# Which of the boron-doped crystals that contain nitrogen has the wanted change in volume per atom

The aim is to find, among 12 boron-doped crystals that contain nitrogen, one with a change in volume per atom of -2.348 %, within 0.100 %. Candidates are calculated one by one with PBEsol in VASP. Each candidate's distance to the site's neighbours is already known from earlier calculations, as listed below.

| candidate | crystal structure | defect | mean distance to neighbours (Å) |
|---|---|---|---|
| TiTaCN | R3m | B-doped, cell of 28 atoms | 2.1786 |
| Hf4CN3 | Cmmm | B-doped, cell of 32 atoms | 2.2884 |
| Sc2AlN3 | Cmc2_1 | B-doped, cell of 36 atoms | 1.7677 |
| ZrHf3N4 | P4/mmm | B-doped, cell of 32 atoms | 2.2682 |
| Zr3CN2 | P-6m2 | B-doped, cell of 36 atoms | 2.3433 |
| ZrTi2CN2 | I4mm | B-doped, cell of 30 atoms | 2.2393 |
| Si2GeN4 | P2_1/m | B-doped, cell of 28 atoms | 1.6135 |
| SiGeSnN4 | Pm | B-doped, cell of 28 atoms | 1.7997 |
| HfNb2CN2 | P-3m1 | B-doped, cell of 24 atoms | 2.2163 |
| Si2Ge3SnN8 | Imm2 | B-doped, cell of 28 atoms | 2.0398 |
| TaCr3CN3 | P3m1 | B-doped, cell of 32 atoms | 2.1722 |
| Si5GeN8 | Cc | B-doped, cell of 28 atoms | 1.5929 |

The choice is guided by earlier results for boron-doped crystals that contain nitrogen: where the distance to the site's neighbours is larger, the change in volume per atom is mostly larger as well.

First: B-doped Si2Ge3SnN8. Result: 0.749 %. The result exceeds the target, so a crystal with a smaller distance to the site's neighbours follows. B-doped Si5GeN8, with 1.5929 Å, gives -2.388 %. A match. Search finished after two runs.